Looking through crystals of space group P4/mmm for the right transverse speed of sound

Which of the 9 crystals of space group P4/mmm has a transverse speed of sound of 2.8 km/s, give or take 0.1 km/s? I checked one candidate at a time with MACE-MPA-0 calculations in MACE.

For each candidate, the mean nearest-neighbour distance is known from previous calculations:

```
candidate   mean nearest-neighbour distance (Å)
Cs2SnPbCl6                                 3.07
YPbPS                                      2.88
SrMgTe2                                    3.21
Ni6PtSn                                    2.59
CaSn2PbO6                                  2.20
CoPdSn4                                    2.73
Ca2SnPBr3                                  2.93
Sr2GePbO6                                  2.13
TiNbPC                                     2.33
```

The guide here was a trend from earlier results for crystals of space group P4/mmm, in which a larger mean nearest-neighbour distance mostly comes with a lower transverse speed of sound.

1. I started with CaSn2PbO6, which gave 3.4 km/s.
2. Too high, so I picked Ni6PtSn, whose mean nearest-neighbour distance of 2.59 Å is larger. Its result was 2.8 km/s.

Since this is within the tolerance, this crystal is the answer, found after two runs.